### Searching crystals that contain titanium for a given formation energy

The task in this entry is to find, among 10 crystals that contain titanium, one whose formation energy is −1.63 eV/atom within 0.10 eV/atom. Each candidate is calculated separately with PBEsol in VASP 6.6.1. The mean nearest-neighbour distance of each candidate is known from earlier calculations and is listed below.

\begin{tabular}{lr}
\hline
candidate & mean nearest-neighbour distance (Å) \\
\hline
MgTi2O5 (Cmcm) & 1.8874 \\
HfTi5CN5 (P3m1) & 2.1264 \\
TiO (C2/m) & 2.0208 \\
TiNbN2 (C2/m) & 2.1098 \\
Ti3AuC (Pm-3m) & 2.2384 \\
TiGe2SnO6 (P4mm) & 1.9741 \\
Hf2TiC2O (I4/mmm) & 2.1693 \\
ZrTiGe2 (Amm2) & 2.6446 \\
HfTi (C2) & 2.8597 \\
Ba3ZrTi2O9 (P-3m1) & 2.1617 \\
\hline
\end{tabular}

For crystals that contain titanium, earlier results show that a higher formation energy mostly comes with a larger mean nearest-neighbour distance. This guides my choice among the candidates. For HfTi, the first candidate, the result is 0.02 eV/atom. That is too high, so I turn to a crystal with a smaller mean nearest-neighbour distance: Ti3AuC, whose mean nearest-neighbour distance is 2.2384 Å. It gives −0.69 eV/atom. The value exceeds the target. Next comes TiGe2SnO6, with a smaller mean nearest-neighbour distance of 1.9741 Å, and it gives −1.76 eV/atom. Drawing a straight line through the two latest results, I expect the target at a mean nearest-neighbour distance of roughly 2.0062 Å. Among those left, TiO, at 2.0208 Å, is nearest, and I obtain −2.68 eV/atom. With TiO the value moved the wrong way, which shows that mean nearest-neighbour distance is not the only factor. I carry on. To bring the value up I take Hf2TiC2O, whose mean nearest-neighbour distance of 2.1693 Å is larger. It yields −1.55 eV/atom. So this is the crystal the search was meant to find.